# The transverse strain of Hg5Se4S (R3m) as a function of strain along [0001] under uniaxial stress

The question is this. At which strain along [0001] under uniaxial stress does the transverse strain of Hg5Se4S (R3m) reach 0.340 %, within 0.060 %? We answer it with calculations using PET-MAD-S 1.6 in UPET 0.3.1. Runs can only be made at -2, -1, +1 and +2 %.

The first run, at +1 %, gives -0.348 %.

Here the result is too low. Since a crystal that is stretched in one direction usually shrinks across it, we can tell where to look rather than guess. The next run uses -2 %, and it yields 0.613 %.

Following the straight line through the last two runs leads to about -1.1 %. So the next run is at -1 %, which yields 0.304 %.

This is within the tolerance of the target, so the search ends after three runs.